Among 8 crystals of space group I4/mcm, one with a density of 3.24 g/cm³ (tolerance 0.30 g/cm³) is sought. The density is calculated candidate by candidate using PBE in the unnamed plane-wave code. The candidates are listed below with their mean atomic mass, which is already known.

```
candidate  mean atomic mass (u)
AlN                          20
BSe                          45
Ti2B                         36
K2H                          26
LiCl                         21
Si2C                         23
Be2Tl                        74
HfO2                         70
```

In earlier results for crystals of space group I4/mcm, those with a higher mean atomic mass have mostly had a higher density. This trend, which holds for crystals of space group I4/mcm, is used to guide the choice.

HfO2 is tried first and gives 10.57 g/cm³. This is too high, so a crystal with a lower mean atomic mass is tried next: AlN, whose mean atomic mass is 20 u. It gives 3.06 g/cm³. This crystal is therefore the one that was looked for, and no further candidates need checking.